**Finding a crystal with a set ionisation energy among films that contain gallium**

Which of 16 films that contain gallium has an ionisation energy of 8.461 eV, within 0.100 eV? The search answers this by calculating one candidate at a time with HSE06@PBE in GPAW. The crystal structures had been relaxed with PBEsol before these calculations.

For each candidate, the band gap is already known from previous calculations. The table collects these values.

| candidate | crystal structure | film | band gap (eV) |
|---|---|---|---|
| Al2Ga3As5(010) | Cm | 4.0 Å | 2.36 |
| AlGaS3(010) | Cm | 7.2 Å | 2.46 |
| NbGaO4(110) | C2/m | 10.8 Å | 5.38 |
| Al3GaS6(010) | Cm | 5.4 Å | 2.87 |
| Y2AlGaN4(010) | Cm | 7.0 Å | 2.57 |
| AlGa4As5(100) | Imm2 | 4.0 Å | 2.27 |
| Ga3SbAs2(010) | Cc | 3.6 Å | 2.17 |
| Al2GaAs2P(11-20) | P3m1 | 5.9 Å | 0.96 |
| AlGa2InO6(100) | – | 13 Å, Al at the surface | 3.67 |
| AlGaAg2As2I2(100) | C2 | 9.2 Å | 1.17 |
| Ga3AlN4(11-20) | P3m1 | 7.9 Å | 3.20 |
| GaN(110) | zinc blende | 8.1 Å | 2.75 |
| Al2GaAs3(010) | Imm2 | 6.0 Å | 0.85 |
| GaAlP2(11-20) | R3m | 5.8 Å | 1.11 |
| AlGa4N5(100) | I-4 | 14.1 Å | 0.77 |
| GaAlN2(11-20) | P3m1 | 9.4 Å | 3.62 |

For films that contain gallium, earlier results link band gap and ionisation energy. A higher value of one mostly comes with a higher value of the other. The choice of candidates follows this.

Candidate 1 is AlGa2InO6(100), with an ionisation energy of 7.880 eV. The target is higher than this. A larger band gap is needed. NbGaO4(110), with 5.38 eV, yields 8.403 eV. The tolerance is met. The search ends after two runs.